Adjusting biaxial strain in the (001) plane to reach a target band gap for BaSrZrSnO6 (F-43m)

To identify the biaxial strain in the (001) plane giving a band gap of 4.8 eV (tolerance 0.1 eV) for BaSrZrSnO6 (F-43m), we performed r2SCAN calculations in VASP at several settings. Prior to these calculations, the geometries were optimised with PBEsol. Runs are available at -1.2, 0, +1.2 and +2.4 % and at no other settings.

At 0 %, the calculated value is 5.1 eV.

The value is too high. A further run at +1.2 % was needed to determine the direction of the trend, and gives 4.8 eV.

This lies within the tolerance, and the search ends here.